### Finding the biaxial strain in the (001) plane at which HfSnO4 (Cmmm) reaches a chosen minimum direct gap

This part asks at which biaxial strain in the (001) plane the minimum direct gap of HfSnO4 (Cmmm) comes to 2.714 eV, with a tolerance of 0.010 eV. To answer this, calculations were run with r2SCAN in the unnamed code. For the relaxation of the crystal structures, PBE was used, a different method from the one behind these values. No settings other than 0, +1, +2 and +3 % can be used in the calculations.

A first run is made at +3 %, and it gives 2.535 eV.

Since the first result was too low and it came from the setting at the very end of the range, the search had to move in the only direction left. This led to +2 %, which gave 2.620 eV.

From the last two runs, a straight line would reach the target near +0.9 %. Since the nearest available setting is +1 %, the next run uses it and gives 2.708 eV.

With this value inside the tolerance, the search is finished.